The band gap of ZnS (wurtzite) is to be brought to 1.992 eV, within 0.010 eV, by adjusting the biaxial strain in the (0001) plane. All runs use LDA in VASP. The admissible settings are limited to 0, +1, +2 and +3 %.

The search begins at 0 %, which gives 2.199 eV. An extreme setting was used for the first run, and the resulting value exceeded the target. The remaining settings all lie on one side of it. Of these, +1 % came next and gave 2.181 eV. The change was in the right direction but insufficient. Continuing to +3 % yields 1.992 eV. The value is sufficiently close to the target of 1.992 eV, and the search is complete after three runs.